Find which of 10 crystals of four elements has a minimum direct gap within 0.03 eV of 2.65 eV. Each candidate is calculated in turn, using GLLB-SC in GPAW. Before these calculations, the structures were relaxed with r2SCAN+rVV10. For every candidate the mean atomic mass is known in advance:

```
candidate	mean atomic mass (u)
ScPbPCl2 (P-6m2)	70.81
WMoTeSe3 (Cm)	107.38
ScGeBi3Te7 (P3m1)	136.48
SnPbSeS (Amm2)	109.24
ScGe2SbTe5 (P3m1)	105.55
HfSn2Se3S3 (Cm)	83.22
ZrSn2Se3S3 (Cm)	73.53
Mo2TeSe2S (P3m1)	84.92
GeBi3SbTe7 (P3m1)	142.88
W2Te2SeS (P3m1)	122.32
```

We are guided by earlier results for crystals of four elements: where the mean atomic mass is higher, the minimum direct gap is mostly smaller.

Candidate 1 is ScGe2SbTe5, with a minimum direct gap of 0.78 eV. Since the value falls short of the target, we choose a lower mean atomic mass: ScPbPCl2 (70.81 u), which gives 2.64 eV. We have found the crystal matching 2.65 eV, after two runs.